**Progress on adjusting biaxial strain in the (100) plane to bring the mean nearest-neighbour distance of NiPb3P4 (I-42m) to a target value**

Using MACE-MPA-0 in MACE 0.3.16, we search for the biaxial strain in the (100) plane that brings the mean nearest-neighbour distance of NiPb3P4 (I-42m) to 2.3951 Å, accepting any result within 0.0004 Å. We can run the calculation at -2, -1, 0, +1 and +2 %, but not at settings between these values.

The first run, at -1 %, gives 2.3917 Å. Our current value was too low. Physics helps here: stretching a crystal usually moves its atoms apart. That fixes the side of the next setting, 0 %, and the run there gave 2.3935 Å.

The last two runs define a straight line that crosses the target at about +0.9 %. At +1 %, the closest setting we can use, the result is 2.3952 Å. The value is within the tolerance, and we stopped the search at this point, after three runs in total.

The table below lists all runs described above, in the order in which they were made.

```
strain (%)  mean nearest-neighbour distance (Å)
-1                                       2.3917
0                                        2.3935
1                                        2.3952
```